To locate the biaxial strain in the (010) plane giving a Fermi velocity of 5.63 ×10⁵ m/s (within 0.03 ×10⁵ m/s) for NiPtSiGe (P4mm), a series of PBE calculations was run in VASP. The grid of settings comprised 0, +1.5, +3 and +4.5 % only.

The initial setting was 0 %, giving 5.91 ×10⁵ m/s. A value that was too high came from the first run, which used an extreme setting. The remaining settings all lay on one side, so +3 % was taken next, with a result of 5.46 ×10⁵ m/s. A straight line through the last two runs reached the target at about +1.9 %. The nearest available setting was +1.5 %, which gave 5.64 ×10⁵ m/s. This agreed with the target of 5.63 ×10⁵ m/s within the tolerance, and no more runs were needed after three runs.